Which of the 14 crystals of three elements reaches a formation energy of −2.52 eV/atom, within 0.08 eV/atom, follows from calculations with PBE+D3(BJ) in GPAW, run for one candidate at a time. Earlier calculations give the mean nearest-neighbour distance of each candidate, as the following table lists.

| candidate | structure | mean nearest-neighbour distance (Å) |
|---|---|---|
| TaNbO4 | Cm | 2.028 |
| LiAlCl4 | P-4m2 | 2.327 |
| CdSnS3 | R-3 | 2.535 |
| Li2SO | P6_3mc | 2.023 |
| Au5HBr4 | I4/mmm | 2.257 |
| Mg2PBr | R3m | 2.483 |
| ScAlCl6 | R3 | 2.357 |
| ZrHf2S6 | C2/m | 2.542 |
| LiMo3Se6 | P-3m1 | 2.555 |
| SnPBr | P3m1 | 2.696 |
| NaGaSe2 | P-6m2 | 2.599 |
| Ca2ZnN2 | I4/mmm | 2.056 |
| In2SeS | P6_3mc | 2.592 |
| NbSbF8 | C2/m | 1.972 |

In earlier results for crystals of three elements, the formation energy is mostly higher when the mean nearest-neighbour distance is larger. The candidates are chosen with this in mind.

The first candidate is CdSnS3. Its formation energy is −0.57 eV/atom. Since the value lies above the target, the search picks NbSbF8, whose mean nearest-neighbour distance of 1.972 Å is smaller. It gives −2.57 eV/atom. This crystal is the one the search looks for, so the search stops here.